The density of states near the Fermi level of In3Sb2P (P3m1) was to be brought to 0.080 states/eV per atom, within 0.008 states/eV per atom, by choice of the share of Sb replaced by Ge. The runs used r2SCAN in the unnamed plane-wave code. No runs were possible between or beyond the listed settings, which were 0, 5.56, 12.5 and 25 %.

The first run, at 0 %, gave 0.042 states/eV per atom. With the first run already at the end of the available settings and its result too low, only one side was left to search. The run at 5.56 % followed and gave 0.086 states/eV per atom. The result fell within the tolerance, and no further runs were needed.